# Share of Ga replaced by Al needed to reach a target lattice parameter a in Ga3In3Se4S2 (Cm)

For Ga3In3Se4S2 (Cm), the question is which share of Ga replaced by Al gives a lattice parameter a of 16.421 Å, within 0.008 Å. Calculations with SevenNet-l3i5+D3(BJ), run in SevenNet, are used to answer it. For this question, results exist at 0, 33.3, 66.7 and 100 % only.

A first calculation at 66.7 % yields 16.402 Å. The value is below the target. One run alone does not show the direction, so we try 100 % next and obtain 16.444 Å. For this case no setting is good enough. The target of 16.421 Å lies between the results for 66.7 % and 100 %, neighbours in the list of settings, and both miss it by more than the tolerance. 66.7 % comes closest, at 16.402 Å, and a straight line through the two results meets the target at about 82 %.